Using PBEsol in the unnamed code, we calculate the volume per atom of 9 crystals that contain tellurium one after the other until one reaches 25.4 Å³ within 0.5 Å³. Before any calculation, we have the mean atomic mass of every candidate, as follows.

| candidate | structure | mean atomic mass (u) |
|---|---|---|
| WTe2 | Fm-3m | 146 |
| PbTe | rock salt | 167 |
| BaTe | CsCl type | 132 |
| MoTe2 | Fm-3m | 117 |
| MgZnBe5CdTe8 | P1 | 79 |
| TaTe | Imm2 | 154 |
| WTe3 | ReO3 type | 142 |
| TiTeSe | P3m1 | 85 |
| CdTe | CsCl type | 120 |

Earlier calculations on crystals that contain tellurium reveal a trend: the crystals with a higher mean atomic mass mostly show a larger volume per atom as well. The search follows this trend. A first calculation, for TiTeSe, returns 23.4 Å³. The value lies below the target. We therefore choose MoTe2, with a higher mean atomic mass of 117 u, and obtain 23.5 Å³. Since the result falls short of the target, the next candidate has a higher mean atomic mass. We take CdTe (120 u) and find 25.3 Å³. The result meets the target of 25.4 Å³, so this crystal is the one sought.